Tuning the band gap of YSc4In3N8 (Pm) by varying the share of In replaced by Al

In this example, the share of In replaced by Al is sought at which the band gap of YSc4In3N8 (Pm) reaches 0.8 eV, within 0.1 eV. The question is answered by calculations with r2SCAN+rVV10 in VASP. The crystal structures used here had been relaxed beforehand with a different method, PBEsol. It should be kept in mind that runs are possible at 0, 33.3, 66.7 and 100 % and at no other settings.

The first run is made at 33.3 %, and a value of 1.3 eV is obtained. The result is too high, but with only one run it is not known which way the setting should be changed. A second run is therefore made at 66.7 %, and 1.2 eV is obtained. Since the last step was in the right direction but too short, the next run is made at 100 %, further along. It gives 0.8 eV. The result is close enough to the target, 0.8 eV, and no further runs are needed. In total, three runs were made.